Calculations with UPET, using PET-OMat-S, are performed candidate by candidate in order to find which of 11 crystals that contain phosphorus has a Young's modulus of 83.3 GPa, within 5.0 GPa. For each candidate the volume per atom has been computed before, and the results are set out here.

| candidate | volume per atom (Å³) |
|---|---|
| Al6AsP5 (C222) | 21.30 |
| Mn2FeCo3P3 (Amm2) | 11.17 |
| Al3Ga2In3PN7 (Cm) | 13.86 |
| Li2MnCoP2 (P-4m2) | 13.43 |
| In3AsP2 (C222_1) | 27.47 |
| GaIn2SbP2 (Imm2) | 27.41 |
| Al3Ga3P2N4 (Cm) | 13.85 |
| Al2GaP3 (I-4m2) | 20.88 |
| TaNb4P5 (C2/m) | 16.59 |
| Si5GeP2N6 (Pm) | 13.50 |
| AlCo6P4 (P-6m2) | 11.22 |

Earlier results for crystals that contain phosphorus show that those with a larger volume per atom mostly have a lower Young's modulus, and this guides the choice of candidate.

First in line is Al3Ga2In3PN7, with a calculated Young's modulus of 166.4 GPa.

Being too high, the result points towards a larger volume per atom. The choice falls on Al6AsP5 (21.30 Å³), which gives 115.3 GPa.

On a linear estimate from the last two results, the target corresponds to a volume per atom of roughly 25.96 Å³. The closest remaining candidate is GaIn2SbP2, at 27.41 Å³, which yields 77.4 GPa.

With three runs completed, the search has to be left unresolved. Its guiding rule and the results to date would place the volume per atom of the wanted crystal between 21.30 Å³ and 27.41 Å³, a window that none of the candidates not yet tried occupies. The nearest approach was GaIn2SbP2's 77.4 GPa.